A search among crystals that contain gallium for a wanted band gap

There are 13 crystals that contain gallium to choose from. The aim is a band gap of 1.419 eV, within 0.100 eV. Candidates are calculated one after the other with r2SCAN in GPAW. Each structure had first been relaxed with a different method, PBE+D3(BJ). The mean atomic mass requires no new calculation. The table shows it for every candidate.

```
candidate,mean atomic mass (u)
Ga4TeSe3 (P3m1),80
GaCuI4 (C2/m),107
GaInSe2 (P-6m2),86
AlGaCl6 (C2),39
GaInSe2 (P3m1),86
Ga2SeS (P6_3mc),63
GaSe (P6_3/mmc),74
GaCuO2 (P4mm),41
Ga2In2TeSe3 (P3m1),92
Ga6TeSe3S2 (P321),71
GaBPN (P-6m2),31
LiGaNCl (R3m),32
GaTe (R3m),99
```

The choice is guided by a trend. For crystals that contain gallium, those with a higher mean atomic mass mostly show a smaller band gap.

1. We begin with Ga4TeSe3. The result is 0.888 eV.
2. Too low. We move to a lower mean atomic mass and select Ga6TeSe3S2, with 71 u. There the value is 1.418 eV.

With this result the target is met. The search ends here.